Finding the share of Ti replaced by Sc that gives TiN (rock salt) a target mean nearest-neighbour distance

Aim: find the share of Ti replaced by Sc at which TiN (rock salt) has a mean nearest-neighbour distance of 2.176 Å, within 0.007 Å, using PBE in VASP 6.6.1. Runs are possible only at 0, 33.3, 66.7 and 100 %.

First run at 0 %: 2.123 Å. The opening run took the outermost setting and fell short of the target. This leaves a single direction open. Moving to 66.7 % gives 2.180 Å. With this result inside the tolerance, the search is complete. Interpolation between the runs puts exactly 2.176 Å at about 62.0 %.